Question: what strain along [0001] under uniaxial stress gives NaSnN (P6_3mc) a volume per atom of 16.94 Å³, within 0.02 Å³? Runs at several settings with PBEsol in GPAW answer it. The calculations are limited to -3, -2, -1 and 0 %, and no other settings are possible.

We start at 0 % and obtain 17.24 Å³.

The value so far is too high. Since stretching a crystal usually gives it more volume, the next setting should lie on the side that corrects this, so the next run uses -2 %. It gives 16.95 Å³. The result falls within the tolerance. No further runs are needed.